This search concerns AlGaInP3 (P3m1). We want the biaxial strain in the (0001) plane at which its minimum direct gap is 1.579 eV, within 0.020 eV. All runs use HSEsol in the unnamed code. We did not relax the structures with the same method. The relaxation was done before, with PBEsol. Pick the setting from this list: 0, +1, +2 and +3 %. Other values cannot be run.

Run 1 is at 0 %. We get 1.921 eV. Our first run took an end setting. The value came out too high. So we can only move in one direction. We try +2 % and get 1.726 eV. A straight line through the last two runs reaches the target at about +3.5 %. The nearest available setting is +3 %. It gives 1.574 eV. This is within the tolerance, so the search ends.